CoPt (WC type): setting the volume per atom with the pressure

The question here is at which pressure the volume per atom of CoPt (WC type) reaches 13.024 Å³, within 0.030 Å³. We answer it with PET-OMat-S calculations in UPET 0.3.1. The available settings are limited to 0, 2, 4, 6 and 8 GPa.

Starting at 0 GPa, the result is 13.571 Å³. Our current value is too high, and pressure lowers the volume per atom. The search therefore moves to 2 GPa, which gives 13.447 Å³.

From a straight line through the previous two runs, the estimate is about 8.8 GPa. The next run is at 8 GPa, as near to it as we can get, giving 13.038 Å³. This lies within the tolerance around the target of 13.024 Å³, and the search stops after three runs.